## Searching films that contain tin for a wanted ionisation energy

The goal here is to find, among 9 films that contain tin, one with an ionisation energy of 6.82 eV, within 0.08 eV. Candidates were calculated one after another with PBEsol in CP2K 2026.2. The geometries used here come from an earlier relaxation with r2SCAN, not with the method that produced the tabulated values. The table lists the band gap of the candidates, as obtained in earlier calculations.

```
candidate        crystal structure             film  band gap (eV)
SiSn(0001)                   P-6m2  7.0 Å, H-capped            0.5
SnPb2Se3(11-20)              P-3m1            4.3 Å            1.2
SnPbTeSe(11-20)                R3m            8.8 Å            0.8
Si2GeSnC2(100)               I-4m2            3.5 Å            0.4
Si3Sn(11-20)                  P3m1  4.0 Å, H-capped            2.8
TiSnS4(110)                   Imma           10.0 Å            0.8
ZnSi2SnO6(001)                C2/c            5.1 Å            4.0
Ba2SnPbO6(100)                I4/m            5.9 Å            1.0
Si5Sn(11-20)                  P3m1  8.0 Å, H-capped            1.2
```

Within films that contain tin, the band gap and the ionisation energy have mostly risen together in earlier results: a larger band gap, a higher ionisation energy. That helps decide where to look.

1. The search begins with SnPb2Se3(11-20), which gives 4.66 eV.
2. Below the target, so the search turns to a larger band gap. For ZnSi2SnO6(001), with a band gap of 4.0 eV, the result is 6.81 eV.

That settles it. This crystal is the one looked for, after two runs in total.